### Exercise: matching a change in volume per atom within a set of lead-doped crystals

The task is to find, among 17 lead-doped crystals, a crystal whose change in volume per atom is 3.94 % within 0.20 %. Each candidate is computed in turn with PET-OMAD-S in UPET 0.3.1. Before starting, we collect the distance to the site's neighbours of each candidate from earlier calculations in a table.

| candidate | crystal structure | defect | mean distance to neighbours (Å) |
|---|---|---|---|
| BaCuSi2P3 | P2_1/m | Pb-doped, cell of 28 atoms | 2.6476 |
| Sc3InN4 | R-3m | Pb-doped, cell of 32 atoms | 2.3377 |
| InSb | zinc blende | Pb-doped, cell of 32 atoms | 2.9131 |
| K2AgBiSb2 | P-4m2 | Pb-doped, cell of 24 atoms | 3.0465 |
| Sc2GeTe4 | I-4m2 | Pb-doped, cell of 35 atoms | 3.1129 |
| NiSb2 | Pnnm | Pb-doped, cell of 24 atoms | 2.7366 |
| Ta2Ag2Te3S3 | Amm2 | Pb-doped, cell of 30 atoms | 2.7786 |
| AlGaSbAs | R3m | Pb-doped, cell of 28 atoms | 2.8317 |
| LiAg2AsO4 | I-42m | Pb-doped, cell of 32 atoms | 2.5046 |
| SnTe | I4/mmm | Pb-doped, +1% biaxial strain in the (001) plane, cell of 32 atoms | 3.1979 |
| Ga2Cu | P4/mmm | Pb-doped, cell of 24 atoms | 2.8508 |
| AlNi | CsCl type | Pb-doped, cell of 32 atoms | 2.6059 |
| Al4C3 | R-3m | Pb-doped, cell of 28 atoms | 2.1391 |
| InCuSe2 | P-4m2 | Pb-doped, cell of 32 atoms | 2.8400 |
| PdBi | NiAs type | Pb-doped, cell of 32 atoms | 2.8378 |
| InAgO2 | R-3m | Pb-doped, cell of 28 atoms | 2.2820 |
| Ti3AlC | Pm-3m | Pb-doped, cell of 40 atoms | 2.9959 |

To guide the choice, we use a trend from earlier results for lead-doped crystals: those with a larger distance to the site's neighbours mostly have a smaller change in volume per atom.

Starting with Pb-doped BaCuSi2P3, the calculation gives a change in volume per atom of 3.47 %. Too low, then. Next is Pb-doped AlNi, whose distance to the site's neighbours of 2.6059 Å is smaller, and it yields 2.92 %. Against the rule of thumb, the result for Pb-doped AlNi moved away from the target, so distance to the site's neighbours is not all that counts. The search continues. As the value falls short of the target, the next candidate should have a smaller distance to the site's neighbours. This is Pb-doped Sc3InN4, at 2.3377 Å, which gives 1.06 %. The value for Pb-doped Sc3InN4 went the wrong way, which shows that distance to the site's neighbours alone does not decide the outcome. We go on. To bring the value up, the next candidate has a smaller distance to the site's neighbours: Pb-doped Al4C3 (2.1391 Å). It returns 3.92 %. This is the crystal we were looking for, so the search ends.